Task: find the pressure at which the mean nearest-neighbour distance of MgZnHg2O4 (Pmmm) reaches 2.3192 Å, within 0.0040 Å. Each trial is a MACE-MPA-0 calculation in MACE. The settings that can be run are 0, 4, 8 and 16 GPa, and nothing in between.

Starting at 0 GPa, the result is 2.3419 Å. So far the result is too high, and it is known that pressure usually brings the atoms closer together. The search therefore continues with 8 GPa and obtains 2.3004 Å. Drawing a straight line through the last two results gives an estimate of about 4.4 GPa. We run at 4 GPa, the nearest available setting, and get 2.3201 Å. That is close enough to 2.3192 Å: 4 GPa gives 2.3201 Å, and three runs were needed.